To find which of 12 elemental crystals reaches a minimum optical phonon frequency of 27.2 cm⁻¹ within 5.0 cm⁻¹, calculations with vdW-DF-cx in SIESTA are made candidate by candidate. Earlier calculations provide the volume per atom for every candidate, as collected in the following table.

\begin{tabular}{lr}
\hline
candidate & volume per atom (Å³) \\
\hline
Mg (hcp) & 22.9 \\
In (I4\_1/amd) & 27.5 \\
Sn (I4\_1/amd) & 27.9 \\
Rh (P6\_3/mmc) & 13.7 \\
Ge (I4\_1/amd) & 19.3 \\
Tl (hcp) & 29.7 \\
Os (hcp) & 14.0 \\
Co (P6\_3/mmc) & 10.5 \\
Si (I4\_1/amd) & 15.5 \\
Cu (hcp) & 11.5 \\
In (hcp) & 26.7 \\
Ru (P6\_3/mmc) & 13.5 \\
\hline
\end{tabular}

For elemental crystals, earlier results indicate that the minimum optical phonon frequency is mostly lower where the volume per atom is larger. The search uses this as a guide. The first candidate is Sn, and its minimum optical phonon frequency comes out as 40.3 cm⁻¹. With the result above the target, Tl is chosen for its larger volume per atom of 29.7 Å³. It gives 30.0 cm⁻¹. Since this is within the tolerance of the target value, this crystal is the one that was looked for, found after two runs.